In this example we had 11 crystals of the CdI2 type and wanted to find one with a degree of spin polarisation near the Fermi level of 67 %, within 3 %. We calculated the degree of spin polarisation near the Fermi level with PBEsol in GPAW, one candidate at a time.

The volume per atom of each candidate was already known from earlier calculations. We listed these values in the table below.

```
candidate,volume per atom (Å³)
CoRu2,12.47
CoIr2,13.01
VTe2,23.56
FeMo2,14.07
Co2Ni,10.47
Co2Pd,12.08
Co2Rh,11.82
Co2Pt,12.35
Co2Cu,10.80
Ni2Rh,11.77
CoNi2,10.45
```

We used a trend seen in earlier results for crystals of the CdI2 type: those with a larger volume per atom mostly had a lower degree of spin polarisation near the Fermi level. This guided which candidate we picked. Our first calculation was for Ni2Rh, which gave 42 %. This was too low, so next we chose a crystal with a smaller volume per atom: CoNi2, whose volume per atom is 10.45 Å³. It gave 73 %. A straight line through the last two results put the target at a volume per atom of about 10.71 Å³. Of the candidates left, Co2Cu came nearest (10.80 Å³), and it gave 57 %. Too low. We moved to a crystal with a smaller volume per atom and chose Co2Ni, at 10.47 Å³. Its result was 67 %. Its result fell within the tolerance of the target, and we ended the search after four runs.